Using GPAW with PBE, I searched for the strain along [0001] under uniaxial stress at which the minimum direct gap of AlGaIn2O6 (P-6m2) comes to 2.11 eV, within 0.01 eV. The crystal structures were relaxed with PBEsol beforehand. The runs are limited to the following settings: 0, +0.75, +1.5 and +2.25 %.

Run 1 at 0 % comes out at 2.19 eV. First run: an extreme setting, and the value is too high. There is nothing further out in that direction, so the search moves the other way. +1.5 % gives 2.14 eV. A linear estimate gives about +2.40 %. The closest available setting is +2.25 %, with 2.11 eV. That is within the tolerance, so the search stops here.

A summary of each run follows, listed in the order it was done.

```
strain (%),minimum direct gap (eV)
0,2.19
1.5,2.14
2.25,2.11
```